# The strain along [1-100] under uniaxial stress at which GaN (wurtzite) attains a chosen density

For GaN (wurtzite), we searched for the strain along [1-100] under uniaxial stress that brings the density to 6.02 g/cm³, allowing a deviation of 0.01 g/cm³, using PET-OMat-S as implemented in UPET 0.3.1. Runs are available at -3, -1.5, 0, +1.5 and +3 % and at no other settings.

The first run, at +1.5 %, gives 5.86 g/cm³.

The value so far is too low. Since stretching a crystal usually lowers its density, the next run moved to 0 %, which gave 5.91 g/cm³.

From a straight line through the last pair of results, the target should be reached near -3.3 %. The nearest setting available to us is -3 %, and it yields 6.02 g/cm³.

That result lies within the tolerance, and no further runs were needed. The search took three runs in total.